## PtO2 (single layer): tuning the mean nearest-neighbour distance through the biaxial strain in its plane

The target is a mean nearest-neighbour distance of 2.040 Å for PtO2 (single layer), with a tolerance of 0.001 Å. The setting to be varied is the biaxial strain in its plane. All runs use PBEsol in VASP. Only the settings -1.6, -0.8, 0, +0.8 and +1.6 % can be computed. Values between them are not available.

We begin at 0 %. The result is 2.029 Å. So far the result is too low. It is known that stretching a crystal usually moves its atoms apart. The search therefore moves to +1.6 %. The value there is 2.040 Å. This is within the tolerance. No further run is needed.